Our search covers 9 crystals that contain oxygen. The target is a density of 7.57 g/cm³ with a tolerance of 0.20 g/cm³. Each step is one calculation with revPBE+D3(BJ) in the unnamed plane-wave code. We start from what is known. The following table lists the mean atomic mass of each candidate.

| candidate | structure | mean atomic mass (u) |
|---|---|---|
| Sr3SnO | Pm-3m | 79.51 |
| NaFeO2 | R-3m | 27.71 |
| MnO | rock salt | 35.47 |
| CeO2 | fluorite | 57.37 |
| MgO | rock salt | 20.15 |
| CO2 | I-42d | 14.67 |
| BaTiO3 | P4mm | 46.64 |
| Ta2O5 | P2/m | 63.13 |
| HfO2 | P4_2/nmc | 70.16 |

We can make use of earlier results for crystals that contain oxygen. In those, the mean atomic mass and the density mostly rise together, so a higher mean atomic mass points to a higher density. We start the search with NaFeO2 and obtain 4.29 g/cm³. We are below the target, so the next crystal should have a higher mean atomic mass. Ta2O5 fits, with 63.13 u, and gives 7.49 g/cm³. The result lies within the tolerance, so we have found the crystal we wanted after two runs.